Uniaxial strain along x required for a given pressure of WS2 (P6_3/mmc)

The question is which uniaxial strain along x brings the pressure of WS2 (P6_3/mmc) to 0.67 GPa, within 0.10 GPa. It is answered by PBE+D3(BJ) calculations carried out with the unnamed code. Runs are available at -2.4, -1.8, -1.2 and -0.6 % and at no intermediate or further settings.

At -1.2 %, the first calculation gives 1.31 GPa.

The result so far is too high. Since stretching a crystal lowers the pressure in it, the next run used -0.6 %, which gave 0.63 GPa.

This is within the tolerance, so the search ends after two runs.